The target is a maximum zone-centre phonon frequency without LO shift of 307.6 cm⁻¹ ± 20.0 cm⁻¹. Among 15 crystals that contain arsenic, candidates are calculated one by one using SevenNet-0 (SevenNet). Previously calculated mean nearest-neighbour distances for all candidates are as follows.

```
candidate   structure  mean nearest-neighbour distance (Å)
NaFeAsO4         Pnma                                1.865
ScAlAsP          Pmm2                                2.472
Ni3Si5As         P3m1                                2.331
ErMn2AlAs        I4mm                                2.544
AlB3As2N2        P3m1                                1.827
Rb4AsF           R-3m                                3.023
BaCo2AsP         I4mm                                2.459
Zn4Cu4AsP3      P-43m                                2.468
Al4Sb3As           Cm                                2.586
Al2GaSb2As       P3m1                                2.572
La2GaPt2As       Imm2                                2.739
La2AsN         P4/nmm                                2.565
Pb2As2O7        Fd-3m                                2.057
Al3BSb2As2       Pmm2                                2.404
Ge3As4          Fd-3m                                2.573
```

For crystals that contain arsenic, a lower maximum zone-centre phonon frequency without LO shift is mostly found together with a larger mean nearest-neighbour distance, according to earlier results. Candidates are chosen accordingly.

Initial candidate: NaFeAsO4, with 787.3 cm⁻¹. Since the result is too high, the next candidate has a larger mean nearest-neighbour distance. Al4Sb3As, with 2.586 Å, gives 306.2 cm⁻¹. As this result lies within tolerance of the target value, this crystal is the one sought.